At what pressure does the lattice parameter a of Zr3HfO8 (Pmmm) reach 3.5898 Å within 0.0030 Å? Runs with PBE in VASP 6.6.1 settle this. Calculations are available only at 0, 3, 6 and 9 GPa, so the answer must be chosen from these settings.

At 0 GPa, the starting point, the result is 3.6108 Å. Because pressure usually shortens the lattice parameters, a value that is too high calls for a move to 3 GPa. That setting gives 3.5962 Å.

As the previous step helped but did not suffice, the setting is moved on to 9 GPa. The result is 3.5691 Å. The target lies between the results at 3 GPa and 9 GPa, so the next run is at 6 GPa, between them. It gives 3.5823 Å. The search ends without a match. Neighbouring settings 3 GPa and 6 GPa give results on either side of 3.5898 Å, neither within the tolerance. Of the two, 3 GPa comes closest with 3.5962 Å. Interpolating linearly between them gives about 4.4 GPa for the target.